# Pressure required for a given change in volume per atom in SiTeO4 (Cmmm)

For SiTeO4 (Cmmm), the pressure is varied until the change in volume per atom comes to -8.301 % within 0.300 %. Method: PBE+D3(BJ), program: CP2K. Runs are possible only at the following settings: 5, 10, 15 and 20 GPa.

At 5 GPa, -2.473 % is obtained. Since the first run, at the outermost setting, came out too high, the search is confined to the settings on one side of it. The next run, at 10 GPa, gave -4.644 %. A straight line through the last two runs reaches the target at about 18.4 GPa. The nearest available setting, 20 GPa, gives -8.339 %. The value is within the tolerance, and the search was stopped here, after three runs.

A record of all runs, in chronological order, is given below.

| pressure (GPa) | change in volume (%) |
|---|---|
| 5 | -2.473 |
| 10 | -4.644 |
| 20 | -8.339 |